Which of 12 crystals of space group P4/mmm has an elastic constant C11 of 462 GPa, within 7 GPa? We calculate the elastic constant C11 for one candidate at a time with SevenNet-l3i5 in SevenNet. Each candidate's mean nearest-neighbour distance has been calculated before, and the values are gathered here.

| candidate | mean nearest-neighbour distance (Å) |
|---|---|
| Ba2ZrHfO6 | 2.281 |
| BaTaNO2 | 2.241 |
| Cs2AgPBr6 | 2.876 |
| MnFe6Co | 2.457 |
| Ti2CN | 2.151 |
| Al2PtRh | 2.627 |
| TiAl6W | 2.699 |
| YCd4PO4 | 2.348 |
| KLaSn2O6 | 2.208 |
| CsLaBi2O7 | 2.264 |
| Sr3Fe2CoO6 | 2.182 |
| ScInN2 | 2.302 |

Earlier work on crystals of space group P4/mmm suggests a helpful rule for them: where the mean nearest-neighbour distance is larger, the elastic constant C11 is mostly lower. This guides the choice.

The search opens with CsLaBi2O7, and its elastic constant C11 is 150 GPa.

The value falls short, so we move to Ti2CN, with a smaller mean nearest-neighbour distance of 2.151 Å, and obtain 463 GPa.

That settles it: this is the crystal the search set out to find.